Search for AlBPN (P-6m2): at what biaxial strain in the (0001) plane is the band gap equal to 1.09 eV, within 0.01 eV? Each run is an HSE06@PBE calculation in GPAW. The calculations use structures relaxed beforehand with PBE+D3(BJ). Runs are available only at -2.4, -1.6, -0.8 and 0 %.

First run: 0 %, giving 1.31 eV. Since the first value was too high and came from an end setting, the search can only move one way. It moves to -1.6 %, which gives 1.13 eV. The last step moved toward the target but stopped short. A run further on, at -2.4 %, gives 1.09 eV. This meets the target of 1.09 eV. No further runs.

Each run from the text above is listed here in the order it was done.

```
strain (%)  band gap (eV)
0                    1.31
-1.6                 1.13
-2.4                 1.09
```